# Matching a set transverse speed of sound within a group of crystals with the wurtzite structure

The task is to find a crystal among 9 crystals with the wurtzite structure whose transverse speed of sound is 4.24 km/s. A deviation of 0.10 km/s is allowed. We calculate one candidate after another with MACE-MPA-0 in MACE 0.3.16.

For all candidates, the mean atomic mass is known in advance. It is listed below.

```
candidate,mean atomic mass (u)
CdO,64
AlP,29
MgO,20
InBi,162
InP,73
GeC,42
InN,64
InAs,95
InSb,118
```

Earlier data on crystals with the wurtzite structure help here. In these, the transverse speed of sound is mostly lower where the mean atomic mass is higher. This tells us which candidate to try.

The first candidate is InSb. Its transverse speed of sound comes out as 1.81 km/s. We are below the target. Next is MgO, with a lower mean atomic mass of 20 u. Its result is 4.25 km/s. MgO meets the target with 4.25 km/s. The search took two runs.